## Target mean nearest-neighbour distance for Al12SbAs9P2 (Pm): search over biaxial strain in the (010) plane

For Al12SbAs9P2 (Pm), the biaxial strain in the (010) plane is varied until the mean nearest-neighbour distance comes to 2.458 Å within 0.001 Å. Runs use the chgnet package with CHGNet 0.3.0. Calculations can be run at -1.2, 0, +1.2 and +2.4 % and at no other settings.

A first run at 0 % yields 2.445 Å. The value is too low, and stretching a crystal usually moves its atoms apart. The next setting is therefore +2.4 %, with a result of 2.458 Å. This is within the tolerance, so the search ends.